Searching among crystals that contain barium for a wanted formation energy

Calculations with PBEsol in CP2K 2026.2 are used to identify which of 12 crystals that contain barium reaches a formation energy of -0.639 eV/atom, within 0.090 eV/atom, by taking the candidates one at a time. Each candidate's mean nearest-neighbour distance is available from earlier calculations, and the table that follows sets these values side by side.

\begin{tabular}{lrr}
\hline
candidate & structure & mean nearest-neighbour distance (Å) \\
\hline
Ba4As3 & I-43d & 3.30 \\
BaGe & Cmcm & 3.06 \\
Ba2SrCaNb2O9 & P-3m1 & 2.16 \\
BaTi2PbS6 & P4/mmm & 2.57 \\
BaPdO3 & P6\_3/mmc & 2.19 \\
Ba2CdHgO4 & Pmn2\_1 & 2.36 \\
Ba2I2O & Cmmm & 3.04 \\
Ba2ZrTiO6 & P4/mmm & 2.19 \\
BaSrTi2O6 & Fm-3m & 2.14 \\
BaSrHf2O6 & R3m & 2.23 \\
KBaHfNbO6 & F-43m & 2.19 \\
BaBiO3 & R-3 & 2.30 \\
\hline
\end{tabular}

Since earlier results for crystals that contain barium show that a larger mean nearest-neighbour distance mostly goes with a higher formation energy, the mean nearest-neighbour distance of each candidate serves as a guide in choosing which one to try. The first candidate is BaBiO3, and its formation energy comes out as -1.858 eV/atom. That result is too low, so a crystal with a larger mean nearest-neighbour distance comes next: BaGe, whose mean nearest-neighbour distance is 3.06 Å. It gives -0.657 eV/atom. This crystal is therefore the one the search was looking for.